Among 10 crystals of space group P-3m1, one with a minimum direct gap of 2.222 eV within 0.200 eV is sought. Candidates are calculated one after another using mBJ in VASP. The geometries used here come from an earlier relaxation with PBE.

Already known for all candidates is the mean atomic mass, shown in the table below.

| candidate | mean atomic mass (u) |
|---|---|
| LaYSc2O6 | 41.37 |
| YScF6 | 30.98 |
| Sn2PbS3 | 90.13 |
| GaInCu2O4 | 46.95 |
| ScIn3O6 | 48.54 |
| Ge2PbTe3 | 122.54 |
| Sc2InN3 | 41.13 |
| Ga2O3 | 37.49 |
| Y2InN3 | 55.78 |
| Sc2GaN3 | 33.61 |

Earlier results for crystals of space group P-3m1 show that those with a higher mean atomic mass mostly have a smaller minimum direct gap. This trend guides the choice of candidates.

1. YScF6 is taken first and gives 6.594 eV.
2. As the result exceeds the target, the next candidate has a higher mean atomic mass. This is Sn2PbS3, at 90.13 u, which gives 0.406 eV.
3. This is too low, so a crystal with a lower mean atomic mass is taken next: ScIn3O6, whose mean atomic mass is 48.54 u. It gives 2.883 eV.
4. A straight line through the last two results places the target at a mean atomic mass of about 59.64 u. Of the remaining candidates, Y2InN3 comes closest (55.78 u) and gives 2.802 eV.

The search ended without a match. The results so far and the rule that guided the search place the wanted crystal at a mean atomic mass between 55.78 u and 90.13 u, but none of the untried candidates lies in that range. The closest result was that of Y2InN3, at 2.802 eV.